Among 12 crystals with the zinc-blende structure, a crystal with a band gap of 1.284 eV, within 0.060 eV, was sought. Candidates were calculated one after another using PBEsol+D3(BJ) in VASP 6.6.1. Earlier calculations had already given volume per atom for every candidate. These values are listed below.

| candidate | volume per atom (Å³) |
|---|---|
| AlP | 19.993 |
| SnC | 15.800 |
| CdS | 24.165 |
| TlAs | 29.292 |
| GaP | 19.567 |
| AlSb | 28.472 |
| InAs | 27.417 |
| CdTe | 32.970 |
| BP | 11.310 |
| AlAs | 22.314 |
| BeO | 6.761 |
| InP | 24.700 |

Candidates were picked using a trend seen in earlier results for crystals with the zinc-blende structure, where those with a larger volume per atom mostly showed a smaller band gap.

Starting with TlAs, the result was 0.000 eV. The result was below the target, so the next candidate had a smaller volume per atom. This was InP (24.700 Å³), which gave 0.715 eV. The last two results, joined by a straight line, suggested a volume per atom of about 21.046 Å³. The next run was therefore for AlP, at 19.993 Å³, and gave 1.404 eV. Since the last result exceeded the target, AlAs was tried next, as its volume per atom of 22.314 Å³ was larger. It gave 1.291 eV. Its result lay close enough to the target of 1.284 eV, so this was the crystal that was looked for.